Goal: a lattice parameter a of 5.4070 Å for ZnS (zinc blende), within 0.0070 Å, by choice of pressure. The runs are done with PBE in SIESTA. The calculations can be set up for the following settings and no others: 0, 1.5, 3 and 6 GPa.

The search begins at 1.5 GPa, with a result of 5.4381 Å. So far the result is too high. We know that pressure usually shortens the lattice parameters. This points to 6 GPa as the next setting, which gives 5.3429 Å. The last two runs define a line that meets the target near 3.0 GPa. Running at 3 GPa, the nearest setting, gives 5.4069 Å. The result lies within the tolerance, and the target of 5.4070 Å is met after three runs.